We want the pressure that brings the volume per atom of PbTiO3 (cubic perovskite) to 11.93 Å³, allowing 0.07 Å³ either way. Calculations with PBE in ABINIT settle this. The workflow supports runs at 0, 3, 6 and 12 GPa and at no other settings.

At 0 GPa, the first run gives 12.47 Å³. With the value too high at this point, the physics helps: pressure lowers the volume per atom. Following that, the next setting is 3 GPa, which gave 12.26 Å³.

From a straight line through the two latest points, the target should lie near 7.7 GPa. At 6 GPa, the nearest available setting, we get 12.07 Å³. That moved in the right direction, though not far enough. The next run is at 12 GPa, further on, and gives 11.74 Å³. Between 6 GPa and 12 GPa the result crosses the target of 11.93 Å³, but there is no setting between them to try, and neither result is within the tolerance. The best we have is 6 GPa, at 12.07 Å³. A linear estimate puts the crossing near 8.5 GPa.

To keep things easy to follow, all runs are collected below in the order they were done.

\begin{tabular}{lr}
\hline
pressure (GPa) & volume per atom (Å³) \\
\hline
0 & 12.47 \\
3 & 12.26 \\
6 & 12.07 \\
12 & 11.74 \\
\hline
\end{tabular}